Calculations with PBEsol, performed in the unnamed code for one candidate at a time, are used to find which of 13 crystals that contain molybdenum has a Debye temperature of 465.81 K to within 10.00 K.

As a basis for the selection, the table lists the previously known mean atomic mass of each candidate.

\begin{tabular}{lrr}
\hline
candidate & structure & mean atomic mass (u) \\
\hline
GaMoO4 & Cmmm & 38.28 \\
Nb2V3Mo & R-3m & 72.43 \\
TaWMoAs3 & R3 & 114.25 \\
TaMoCO & P3m1 & 76.23 \\
HfMoN2 & Pnnm & 75.61 \\
TaMo2 & I4/mmm & 124.28 \\
MoB & I4\_1/amd & 53.38 \\
Co2WMo & Cmmm & 99.41 \\
MoSi2 & I4/mmm & 50.71 \\
Mo2N & P-31m & 68.64 \\
ZrNb2MoN4 & P-6m2 & 53.63 \\
NbCo6Mo & P4/mmm & 67.81 \\
PtRhMo2 & Pmm2 & 122.47 \\
\hline
\end{tabular}

Since earlier results for crystals that contain molybdenum show a lower Debye temperature mostly where the mean atomic mass is higher, the candidates are chosen with this in view.

For TaWMoAs3, the first candidate, the Debye temperature comes out as 406.48 K. The value is below the target. A lower mean atomic mass is therefore sought, and Co2WMo (99.41 u) is calculated next, giving 460.82 K. Accordingly, this is the crystal sought, and the search is concluded.